At which pressure does the mean nearest-neighbour distance of AlBiO3 (R3m) reach 1.9356 Å, within 0.0008 Å? PBEsol calculations in VASP 6.6.1 answer this. Calculations are available only at the following settings: 0, 2.5, 5 and 7.5 GPa.

A first run is made at 5 GPa. It gives 1.9370 Å. Because pressure usually brings the atoms closer together and the value so far is too high, 7.5 GPa is the setting to try next. It gives 1.9331 Å. Neither 5 GPa nor 7.5 GPa gives a result within the tolerance, although the target of 1.9356 Å lies between their results and no setting exists between them. The closer of the two is 5 GPa, with 1.9370 Å. Linear interpolation puts the target near 5.9 GPa.